## Search over pressure for the volume per atom of CuPd (CsCl type)

The question was at which pressure the volume per atom of CuPd (CsCl type) reached 12.46 Å³, within 0.05 Å³. It was answered with SCAN calculations in GPAW 26.7.0. Runs were available for 0, 4, 8, 12 and 16 GPa, and only for these.

The search began at 0 GPa, which gave 13.19 Å³. 4 GPa was run next and gave 12.92 Å³. It lay on the side indicated by physics, since pressure lowers the volume per atom and the value so far had been too high.

The straight line through the last two points crossed the target at about 10.8 GPa. At 12 GPa, the nearest setting, the result was 12.45 Å³. With this the target of 12.46 Å³ was met within the tolerance, and the search stopped.